Question: which of 9 crystals of space group P4/nmm that contain antimony has a longitudinal speed of sound of 4.15 km/s, within 0.06 km/s? The longitudinal speed of sound is calculated with PBEsol in VASP, one candidate at a time. Earlier calculations give the volume per atom of each candidate:

```
candidate	volume per atom (Å³)
LaCuSb2	24.009
LaAgSb2	25.508
KMgSb	31.313
CaZnSbF	19.467
LiBeSb	17.574
CsCdSb	35.363
NaMgSb	27.007
CsMnSb	31.852
LaAuSb2	25.281
```

For crystals of space group P4/nmm that contain antimony, a larger volume per atom mostly goes with a lower longitudinal speed of sound. We use this to pick the next candidate. First candidate: NaMgSb, giving 3.82 km/s. The result is below the target. So the next pick is LaCuSb2, with a smaller volume per atom of 24.009 Å³. It gives 3.96 km/s. By a linear estimate the target lies at a volume per atom near 19.940 Å³. Among those left, CaZnSbF is closest (19.467 Å³). Its result: 3.62 km/s. For CaZnSbF the value went the wrong way. The rule of thumb failed here. The volume per atom is not the only factor. The search continues. Since the result is too low, the next candidate has a smaller volume per atom. This is LiBeSb, with 17.574 Å³. Its result: 4.11 km/s. The result is within the tolerance. The search ends with this crystal.